**Search among crystals of four elements for a given longitudinal speed of sound**

The search is for a crystal among 9 crystals of four elements whose longitudinal speed of sound is 2.02 km/s within 0.20 km/s. Calculations with PBEsol in VASP are done for one candidate at a time. For each candidate, the mean atomic mass is already available:

```
candidate   structure  mean atomic mass (u)
Cd4Te2SeS          Pm                   102
Rb2HgSnTe4      I-42m                   125
LiGaPb2O6       P-31m                    59
In4SbAs2P        P3m1                    95
RbCeSeO          Pmm2                    80
LaYAl2O6       P4/mmm                    38
Cs2PdBr3Cl       Amm2                    92
Hf2SiGeO8        Cmmm                    49
GaWBiO6          P312                    62
```

Among crystals of four elements, longitudinal speed of sound mostly falls as mean atomic mass rises according to earlier results. This trend was used to pick the next candidate.

Starting with GaWBiO6, a value of 5.28 km/s is found.

To bring the result down, Cd4Te2SeS was tried, having a higher mean atomic mass of 102 u. It gives 3.42 km/s.

As the result is above the target, Rb2HgSnTe4 was chosen next for its higher mean atomic mass (125 u). This gives 2.19 km/s.

With the target of 2.02 km/s matched within tolerance, the search ends at this crystal after three runs.